## Adjusting the biaxial strain in the (0001) plane until ZnS (P6_3mc) has the required density

The question is which biaxial strain in the (0001) plane gives ZnS (P6_3mc) a density of 4.14 g/cm³, to within 0.01 g/cm³. I answered it with PBEsol calculations in VASP 6.6.1. Runs are only available at 0, +1.2, +2.4 and +3.6 %.

I started at 0 % and got 4.20 g/cm³. Stretching a crystal usually lowers its density. With the current value too high, that points to +2.4 %, and the run there gives 4.07 g/cm³. Drawing a straight line through the last two results gives about +1.1 %. At +1.2 %, the closest setting, the result is 4.14 g/cm³. Close enough to 4.14 g/cm³, so that ends the search after three runs.

For reference, here are all the runs in the order they were made.

```
strain (%)  density (g/cm³)
0                      4.20
2.4                    4.07
1.2                    4.14
```